Minimum direct gap of ZnSiO3 (R32) as a function of strain along [0001] under uniaxial stress

This section finds, by PBEsol calculations in VASP, the strain along [0001] under uniaxial stress at which the minimum direct gap of ZnSiO3 (R32) comes within 0.007 eV of 3.690 eV. Calculations are available only at -3, -2, -1 and 0 %.

At 0 %, the calculation yields 3.575 eV. Run 1 was placed at a boundary setting and returned a value below the target. All remaining candidates lie on one side of it. The next run, at -1 %, returned 3.642 eV.

By a linear estimate from the two latest runs, the target lies at about -1.7 %. The run is made at -2 %, the nearest possible setting, and gives 3.687 eV. This meets the target within the tolerance. No further runs were made.